The question is which biaxial strain in the (001) plane gives Pb2P2O7 (P2_1/c) a band gap of 3.828 eV, within 0.002 eV. It is answered by calculations with PBEsol, carried out in GPAW. Calculations are available only at the following settings: 0, +1.5, +3 and +4.5 %.

The first setting tried is 0 %, and the value there is 3.747 eV.

With the first value too low at an end of the available range, all remaining settings lie on one side of it. Next comes +3 %, at which the result is 3.824 eV.

The change was in the right direction but too small. Going on to +4.5 % gives 3.828 eV.

That is close enough to 3.828 eV, and no further runs are made. In total three runs were needed.